Setting the density of states near the Fermi level of TiB2 (P6/mmm) by varying the share of Ti replaced by V

Which share of Ti replaced by V gives TiB2 (P6/mmm) a density of states near the Fermi level of 0.382 states/eV per atom, within 0.010 states/eV per atom? We address this with LDA calculations in CP2K. The crystal structures were relaxed beforehand with PBEsol. Calculations are available only at 0, 33.3, 66.7 and 100 %.

The first run, at 33.3 %, gives 0.272 states/eV per atom. This value is too low. One run does not show the direction, so we try 66.7 %. It gives 0.345 states/eV per atom. The previous step helped but did not reach the target. We extend to 100 %, which gives 0.387 states/eV per atom. The search is complete after three runs, as this result lies within the tolerance. Interpolating the runs, we estimate that 96.0 % would give exactly 0.382 states/eV per atom.

A complete list of runs, in order of execution, follows.

| share replaced (%) | DOS within 0.4 eV of the Fermi level (states/eV per atom) |
|---|---|
| 33.3 | 0.272 |
| 66.7 | 0.345 |
| 100 | 0.387 |